The question is which biaxial strain in the (001) plane gives LuH2 (fluorite) a minimum optical phonon frequency of 970 cm⁻¹, to within 3 cm⁻¹. I answered it with vdW-DF-cx calculations in SIESTA. Runs are only available at 0, +0.75, +1.5 and +2.25 %.

A first run at 0 % gives 1017 cm⁻¹.

The value from the first run, at the edge of the available settings, is too high. That leaves one direction only, and +0.75 % gives 995 cm⁻¹.

The last two runs, joined by a straight line, put the target near +1.60 %. The closest available, +1.5 %, gives 971 cm⁻¹.

That meets the target of 970 cm⁻¹ within the tolerance, so no further runs are needed.